## Finding the biaxial strain in its plane that gives HfSeO (single layer) a target minimum direct gap

We search for the biaxial strain in its plane that brings the minimum direct gap of HfSeO (single layer) to 1.77 eV within 0.01 eV, using rVV10 in Quantum ESPRESSO 7.5. Runs are available at 0, +0.5, +1 and +2 % and at no other setting.

We start at +2 % and obtain 1.89 eV. The opening run at the edge of the range returns a value above the target. That leaves settings on one side only, and +1 % comes next, with a result of 1.84 eV.

From the last two runs, a linear estimate puts the target at about −0.40 %. The run at 0 %, the nearest available setting, returns 1.78 eV. The value is close enough to the target, so the search concludes after three runs.